Searching crystals of space group P3m1 for a wanted density

This section looks for a crystal among 11 crystals of space group P3m1 whose density is 7.661 g/cm³, give or take 0.200 g/cm³. Candidates are calculated one by one with vdW-DF-C09 in SIESTA 5.4.2. For guidance, the table below gives the known mean atomic mass of every candidate.

```
candidate    mean atomic mass (u)
Zn2TeS                         73
Ge2Sn2Pb3C3                   104
Mg2TeS                         52
MgGeN2                         31
Al6AsP5                        33
Hf2TeS3                        97
Mo2TeS3                        69
Ge3Te2Se                       92
In6AsP5                        77
ZnSnO2                         54
Hg2SeS                        128
```

Earlier results for crystals of space group P3m1 show that those with a higher mean atomic mass mostly have a higher density, which helps guide the choice here.

Our first calculation, for In6AsP5, yields 4.799 g/cm³. Since the result is below the target, the next candidate should have a higher mean atomic mass. We pick Hg2SeS (128 u), which gives 7.603 g/cm³. This is the crystal we were looking for, so the search stops here.